**Among crystals that contain oxygen: a crystal with a target maximum instantaneous d-shell moment**

A maximum instantaneous d-shell moment of 1.904 μB is wanted, within 0.080 μB. The candidates are 11 crystals that contain oxygen. Each is calculated in turn, with PBEsol+DMFT in w2dynamics. For the structures, an earlier relaxation with r2SCAN was used. DMFT describes the paramagnet at 600 K.

The maximum lasting d-shell moment of each candidate is known from earlier calculations. The values are listed below.

```
candidate          max. lasting moment of a d shell (μB)
Ba3NiO4 (I4/mmm)                                    1.80
BaNi4O8 (R-3m)                                      1.73
ZnCuSi2O6 (R3)                                      0.93
Ba2FeBiO6 (Fm-3m)                                   3.32
NiWO4 (P2/c)                                        1.84
IrRuO4 (P-42_1m)                                    0.33
SrLaNb2O6 (I-42m)                                   0.29
Y5Mo2O12 (C2/m)                                     0.34
Mn4C3O (R-3m)                                       2.90
RuO3 (P6_322)                                       0.15
TiGeN2O (Cc)                                        0.02
```

For crystals that contain oxygen, earlier results indicate that maximum lasting d-shell moment and maximum instantaneous d-shell moment mostly rise together. The candidates are chosen with this in mind. For Y5Mo2O12, taken first, a maximum instantaneous d-shell moment of 1.571 μB is found. Too low a value is found. Next comes ZnCuSi2O6, whose maximum lasting d-shell moment is larger, at 0.93 μB. The result is 0.966 μB. The result for ZnCuSi2O6 moved away from the target. This goes against the rule of thumb. So the maximum lasting d-shell moment is not all that counts. The search is continued. Since the value is too low, I chose NiWO4, with a maximum lasting d-shell moment of 1.84 μB, which is larger. The result is 1.886 μB. This crystal is accordingly the one looked for, and no further crystals are examined.